**Finding the pressure at which Ba3ZnP2S (P4/mmm) reaches a target mean nearest-neighbour distance**

Here the pressure is varied until the mean nearest-neighbour distance of Ba3ZnP2S (P4/mmm) comes to 2.7225 Å, allowing 0.0010 Å either way. Each run is a PBE+D3(BJ) calculation in SIESTA 5.4.2. Runs can be set up at 0, 0.5, 1 and 1.5 GPa, but not at any setting other than these.

A first run at 0 GPa comes out at 2.7373 Å.

Here it helps to recall that pressure usually brings the atoms closer together. The value is currently too high, so the next run uses 0.5 GPa and gives 2.7294 Å.

A straight line through the last two runs reaches the target at about 0.94 GPa. The nearest available setting is 1 GPa, which gives 2.7222 Å.

That is within tolerance of the target, so the search stops here.